## Which of the point defects in crystals that contain oxygen has the wanted defect formation energy

The question is which of 8 point defects in crystals that contain oxygen has a defect formation energy of 15.2 eV, within 0.4 eV. I calculate the defect formation energy with r2SCAN+rVV10 in the unnamed plane-wave code, one candidate at a time.

The table below lists the outward shift of the neighbours of each candidate from earlier calculations.

```
candidate	crystal structure	defect	mean outward shift of neighbours (Å)
HfTi3O8	Immm	Ti vacancy (site 1 of 2), cell of 35 atoms	0.290
LiBiO3	R-3	Bi vacancy, cell of 39 atoms	0.199
MgZn2O3	Cm	Zn-on-Mg antisite (site 2 of 2), cell of 36 atoms	0.011
Lu3GaO6	R-3	O vacancy (site 1 of 2), cell of 39 atoms	-0.067
Ba3SrMo4O16	P1	O vacancy (site 2 of 16), cell of 23 atoms	0.054
BaO2	Pnma	O vacancy (site 2 of 2), cell of 23 atoms	-0.307
Zn2SiO4	I-42d	Zn vacancy, cell of 27 atoms	0.089
Na2O	antifluorite	Na vacancy, cell of 47 atoms	0.173
```

I let earlier results for point defects in crystals that contain oxygen guide the choice. In those, the defect formation energy is mostly higher where the outward shift of the neighbours is larger. First comes the Bi vacancy in LiBiO3. Its defect formation energy is 10.0 eV. Too low, so I move to a larger outward shift of the neighbours. The Ti vacancy in HfTi3O8 has 0.290 Å and comes out at 15.2 eV. This lies within the tolerance, so the search ends with this crystal after two runs.